We search 10 crystals of three elements for a density of 7.294 g/cm³, with a tolerance of 0.100 g/cm³. Candidates are calculated one by one using OFR2 in VASP 6.6.1. The mean atomic mass needs no new calculation. Its values for all candidates are:

\begin{tabular}{lr}
\hline
candidate & mean atomic mass (u) \\
\hline
Hf2Al3Pd (R-3m) & 90.7 \\
MgVN2 (P6\_3/mmc) & 25.8 \\
BaW2O6 (C2/m) & 66.8 \\
Sc2C3N6 (C2/m) & 19.1 \\
AlCo2Ge2 (P-3m1) & 58.0 \\
MgMoN2 (P6\_3/mmc) & 37.1 \\
Li2AlPt (F-43m) & 59.0 \\
Mg5Se4S (Immm) & 46.9 \\
CdSiP2 (I-42d) & 50.6 \\
Lu2SnTe (I-42d) & 149.1 \\
\hline
\end{tabular}

For crystals of three elements, earlier results link a higher mean atomic mass to a higher density in most cases. The choice of candidates follows this rule. The first candidate is MgVN2. Its density comes out as 4.743 g/cm³. This is too low, so the next candidate has a higher mean atomic mass: BaW2O6, with 66.8 u. It gives 7.409 g/cm³. Drawing a straight line through the last two results gives a mean atomic mass of about 65.0 u for the target. Next, then, is Li2AlPt (59.0 u), with 7.221 g/cm³. This is the crystal the search was looking for.